Target: minimum direct gap of 1.197 eV, within 0.100 eV, among 12 crystals of two elements. Method rMS-RPBEl, program VASP, one candidate per run. The table below lists the mean nearest-neighbour distance for each candidate, as obtained in earlier calculations.

```
candidate     structure  mean nearest-neighbour distance (Å)
ZrO2             P2_1/c                                2.090
ZnTe        zinc blende                                2.666
TeO3               R-3c                                1.946
HfS2             Pca2_1                                2.525
ZrS2             Pca2_1                                2.544
Mg2Ge      antifluorite                                2.788
Au2S              Pn-3m                                2.291
TiS2             Pca2_1                                2.401
GaN         zinc blende                                1.955
ZrO2           P4_2/nmc                                2.072
SiO2           P4_12_12                                1.622
SiSn        zinc blende                                2.619
```

Among crystals of two elements, earlier results indicate that a larger mean nearest-neighbour distance mostly goes with a smaller minimum direct gap. The choice of candidates was guided by this.

First run, ZnTe: minimum direct gap 1.336 eV. Since the result is too high, Mg2Ge follows, its mean nearest-neighbour distance being larger at 2.788 Å. It gives 1.174 eV. With this result the search ends, since this crystal is the one being looked for.